At what biaxial strain in the (001) plane is the volume per atom of V5SiB2 (I4/mcm) equal to 10.964 Å³, within 0.030 Å³? AM05 calculations in SIESTA give the answer. Runs are possible only at the following settings: -2, -1, 0, +1 and +2 %.

A run at +2 % yields 11.270 Å³. +1 % comes next, because stretching a crystal usually gives it more volume and the value so far is too high. It gives 11.108 Å³.

By a straight line through the last two points, the target lies at about +0.1 %. 0 % is the nearest setting and gives 10.947 Å³. The result lies within the tolerance, so no further run is needed.